At which share of P replaced by Sb does the lattice parameter c of AlGaAsP (R3m) reach 7.246 Å, within 0.020 Å? I answer this with PBEsol calculations in VASP 6.6.1. For this exercise, runs are possible at 0, 33.3, 66.7 and 100 % only.

Starting at 33.3 %, I obtain 6.939 Å.

The result falls short of the target, and a single run gives no direction. I therefore try 100 %, which yields 7.241 Å.

That is within the tolerance, which ends the search.